### Steering the mean nearest-neighbour distance of SiC (R3m) with the strain along [11-20] under uniaxial stress

The mean nearest-neighbour distance of SiC (R3m) should come to 1.8802 Å, within 0.0007 Å. The question is which strain along [11-20] under uniaxial stress achieves this, and PET-MAD-S 1.6 calculations in UPET settle it. The calculations could be run only at -1.6, -0.8, 0, +0.8 and +1.6 %.

A first run at 0 % returns 1.8861 Å. The value stands too high at this point. Because stretching a crystal usually moves its atoms apart, the right move is clear. The search goes to -0.8 %. There it finds 1.8799 Å. The value falls within the tolerance. With two runs, the search is complete. By interpolation, the value would hit 1.8802 Å exactly at roughly -0.761 %.